The question is which of 11 crystals that contain arsenic has a heat capacity at 300 K of 23.5 J/(K·mol of atoms), to within 0.1 J/(K·mol of atoms). To answer it, we calculate the heat capacity at 300 K candidate by candidate, using PBEsol in Quantum ESPRESSO.

Before we start, the table shows the known mean atomic mass of every candidate.

<table>
<tr><th>candidate</th><th>mean atomic mass (u)</th></tr>
<tr><td>In3BAs4 (P-43m)</td><td>82</td></tr>
<tr><td>Ga2AsP (P-4m2)</td><td>61</td></tr>
<tr><td>AlAs (zinc blende)</td><td>51</td></tr>
<tr><td>Al2GaAs3 (I-4m2)</td><td>58</td></tr>
<tr><td>GaAlAs2 (R3m)</td><td>62</td></tr>
<tr><td>Si2As2O (Cmc2_1)</td><td>44</td></tr>
<tr><td>HgAs2O6 (P-31m)</td><td>50</td></tr>
<tr><td>NiAs2 (Pa-3)</td><td>70</td></tr>
<tr><td>BaMg2SbAs (C2/m)</td><td>77</td></tr>
<tr><td>Sc2AsP (P4/mmm)</td><td>49</td></tr>
<tr><td>LaScAs2 (P4/mmm)</td><td>83</td></tr>
</table>

Earlier results for crystals that contain arsenic show that those with a higher mean atomic mass mostly have a higher heat capacity at 300 K. We use this to guide our choice. For BaMg2SbAs, the first one we try, the heat capacity at 300 K is 24.1 J/(K·mol of atoms). Since the result is too high, the next candidate should have a lower mean atomic mass. We take NiAs2 (70 u) and get 23.5 J/(K·mol of atoms). This crystal meets the target of 23.5 J/(K·mol of atoms), so no more candidates need to be checked. In total the search took two runs.